# Screening films with (010) faces that contain tungsten for a target density of states near the Fermi level

The question here is which of 10 films with (010) faces that contain tungsten has a density of states near the Fermi level of 0.76 states/eV per atom, within 0.02 states/eV per atom, where the density of states near the Fermi level is calculated with r2SCAN in the unnamed code one candidate at a time. From previous calculations we already know the mean nearest-neighbour distance of each candidate. These values are listed here.

```
candidate      crystal structure    film  mean nearest-neighbour distance (Å)
W2Si3Ge(010)                Amm2   4.6 Å                               2.5349
TaW6(010)                   Fmmm   9.0 Å                               2.7006
TaW(010)                    P2/m  20.4 Å                               2.7314
WMoSi3Ge(010)               Amm2   9.1 Å                               2.5306
HfWO4(010)                Pmn2_1   9.8 Å                               1.9573
TiWO4(010)                  Cmmm  13.7 Å                               1.9419
TaWMo2(010)                 Cmm2   9.1 Å                               2.7075
ThWB4(010)                  Cmmm   9.6 Å                               2.0430
TaW3Mo(010)                 Fmm2   6.7 Å                               2.7078
TiIr2WO8(010)               Immm   9.7 Å                               1.9220
```

To pick candidates, we rely on what earlier results for films with (010) faces that contain tungsten show: those with a larger mean nearest-neighbour distance mostly also have a higher density of states near the Fermi level.

1. The first candidate is W2Si3Ge(010), and its density of states near the Fermi level comes out as 0.63 states/eV per atom.
2. Below target. A candidate with a larger mean nearest-neighbour distance is taken: TaW(010), mean nearest-neighbour distance = 2.7314 Å, giving 0.77 states/eV per atom.

Since the result agrees with the target value, 0.76 states/eV per atom, within the tolerance, this is the crystal we wanted.